## Tuning the Fermi velocity of ZrMoCN (R3m) by pressure

The target is a Fermi velocity of 5.177 ×10⁵ m/s for ZrMoCN (R3m), with a tolerance of 0.010 ×10⁵ m/s. The setting varied is the pressure. Each run uses WC in Quantum ESPRESSO. All calculations start from structures that r2SCAN had already relaxed. Calculations could be carried out at 0, 3, 6 and 12 GPa and at no other settings.

At 0 GPa, the calculation yields 4.890 ×10⁵ m/s. Since the first setting lies at one end of the range, a result that is too low leaves only one side open. The search moves to 6 GPa. This run gives 5.041 ×10⁵ m/s.

The last two runs suggest, on a straight line, a setting of about 11.4 GPa. The closest available choice is 12 GPa, which gives 5.181 ×10⁵ m/s. The result is within the tolerance. No further runs are needed.